The aim of this part of the work was to locate the biaxial strain in its plane for which the minimum direct gap of GeSb2Te2S2 (single layer) equals 0.847 eV within a tolerance of 0.008 eV. The calculations were carried out with LDA in FLEUR. Structural relaxation had been carried out separately with rVV10 before the properties were computed. Since runs are possible only at -1.6, -0.8, 0, +0.8 and +1.6 %, the answer is restricted to these values.

Starting at 0 %, we obtain 0.903 eV. With the value above the target and only one run available, we probed the dependence with a calculation at +1.6 %, which gives 0.801 eV. Drawing a straight line through the last two points suggests that the target is reached at roughly +0.88 %. At the nearest available setting, +0.8 %, the calculation yields 0.850 eV. This is close enough to the target of 0.847 eV to fall within the tolerance, which ended the search.